**Minimum direct gap across crystals of space group I-4m2 that contain arsenic: looking for a match**

I am searching 9 crystals of space group I-4m2 that contain arsenic for a minimum direct gap of 0.55 eV, within 0.06 eV, calculating one candidate at a time with r2SCAN in VASP. I used structures relaxed beforehand with PBE.

For each candidate I already have the mean atomic mass:

| candidate | mean atomic mass (u) |
|---|---|
| AlIn2SbAs2 | 88.0 |
| In5AsP4 | 77.3 |
| Ga5As2P3 | 59.1 |
| Al3SbAs2 | 58.8 |
| AlGa2SbAs2 | 73.0 |
| AlIn2As3 | 80.2 |
| Sc2AsPO8 | 27.0 |
| AlGa2As2N | 55.0 |
| Ga5AsP4 | 54.7 |

From what I have seen before for crystals of space group I-4m2 that contain arsenic, the minimum direct gap tends to fall as the mean atomic mass rises. I pick candidates on that basis.

I started with In5AsP4 and got 0.64 eV. The result is above the target, so I picked AlIn2As3, with a higher mean atomic mass of 80.2 u. Result: 0.57 eV. Close enough to 0.55 eV. This is the one.